Calculations with PBEsol in ABINIT are used to find the biaxial strain in the (0001) plane at which the mean nearest-neighbour distance of SiC (P3m1) comes to 1.8852 Å, within 0.0006 Å. The available runs cover 0, +1.2, +2.4 and +3.6 % and nothing in between.

Starting from +2.4 %, the calculation gives 1.8960 Å. So far the result is too high, and stretching a crystal usually moves its atoms apart. That points the search toward +1.2 %, where the value becomes 1.8938 Å. The direction was right, but the step was too short. A run at 0 %, further along, yields 1.8853 Å. This result falls inside the tolerance, and the search stops here.

The table below lists every run described above, in the order in which it was made.

| strain (%) | mean nearest-neighbour distance (Å) |
|---|---|
| 2.4 | 1.8960 |
| 1.2 | 1.8938 |
| 0 | 1.8853 |